In this example, the question is which of 13 crystals that contain nitrogen has an entropy at 298 K of 12.74 J/(K·mol of atoms), within 0.40 J/(K·mol of atoms). We calculate the entropy at 298 K for one candidate at a time, using r2SCAN in VASP 6.6.1.

Earlier calculations give the mean nearest-neighbour distance of each candidate, listed in the table below.

```
candidate    structure  mean nearest-neighbour distance (Å)
TiN        zinc blende                                1.985
Al6AsN5           P31m                                1.936
GaIn3N4             Cm                                2.043
GaAlN2              Cm                                1.902
Ti3GaN4          Pm-3m                                2.127
TiGa3N4          Pm-3m                                2.131
TiGaN2          P4/mmm                                2.105
AlN          rock salt                                2.017
GaBN2            P-4m2                                1.708
YSc2N3           P-3m1                                2.307
TiAlN2          P4/mmm                                2.071
GaInN2              Cm                                2.004
AlN                R3m                                1.889
```

Earlier results for crystals that contain nitrogen show that those with a larger mean nearest-neighbour distance mostly have a higher entropy at 298 K. We can use this to guide the choice.

As a first try, GaInN2 gives 19.48 J/(K·mol of atoms).

Because the result is too high, we choose GaBN2, whose mean nearest-neighbour distance of 1.708 Å is smaller. Its result is 9.83 J/(K·mol of atoms).

This is too low, so a crystal with a larger mean nearest-neighbour distance is taken next: AlN (R3m), with 1.889 Å. It gives 9.48 J/(K·mol of atoms).

The result for AlN (R3m) moved away from the target, against the rule of thumb. So mean nearest-neighbour distance is not all that counts, and the search continues. Because the result is too low, we choose TiN, whose mean nearest-neighbour distance of 1.985 Å is larger. Its result is 16.38 J/(K·mol of atoms).

From the last two results, a linear estimate points to a mean nearest-neighbour distance of roughly 1.934 Å. We try Al6AsN5, whose mean nearest-neighbour distance of 1.936 Å is nearest, and obtain 12.92 J/(K·mol of atoms).

Here we have found the crystal we wanted, after five runs.